Locating the biaxial strain in its plane at which In2SeS (single layer) reaches a target band gap

This section determines the biaxial strain in its plane that gives In2SeS (single layer) a band gap of 1.41 eV, within 0.03 eV, from PBE calculations in PySCF. The geometries stem from an earlier relaxation at the PBEsol level. The available settings are limited to -1.2, 0, +1.2 and +2.4 %.

A first run at 0 % gives a value of 1.83 eV. The value exceeds the target. To find the direction, we run a second calculation at -1.2 %, which gives 1.97 eV.

We switch to the opposite side with a run at +2.4 %, because the last step moves away from the target. The result is 1.42 eV. This satisfies the tolerance, and the search concludes.